Adjusting the biaxial strain in the (0001) plane to obtain a chosen strain normal to the plane for TiSiC2 (R3m)

At which biaxial strain in the (0001) plane does the strain normal to the plane of TiSiC2 (R3m) come to 1.00 %, within 0.10 %? This is determined here by calculations with r2SCAN, carried out in the unnamed code. Only the settings -2, -1, +1 and +2 % were available for the runs.

The first run, at +1 %, gives −0.52 %. At this point the result is too low. It is known that a crystal that is stretched in a plane usually gets thinner across it. This points the search toward −1 %, where the value is 0.51 %.

From the last two runs, a linear estimate puts the target at about −2.0 %. The closest setting available is −2 %, and there the result is 1.01 %. This is within the tolerance of the target, so the search ends here.